For KTiCuN2 (P-4m2), we look for the biaxial strain in the (001) plane that gives a maximum zone-centre phonon frequency without LO shift of 537.08 cm⁻¹, to within 0.70 cm⁻¹. Each run is a PET-OMAD-S calculation in UPET 0.3.1. Only the settings -0.5, 0, +0.5 and +1 % are open to calculation, and no values in between can be tried.

We begin at +1 % and obtain 532.51 cm⁻¹.

Starting at an end of the range gave a value that was too low. That leaves a single direction to search in, and the next choice is 0 %. It yields 541.73 cm⁻¹.

Drawing a straight line through the last two results, we expect the target at roughly +0.50 %. We run at +0.5 %, the closest available setting, and obtain 537.27 cm⁻¹.

This is within the tolerance, and the search ends here after three runs.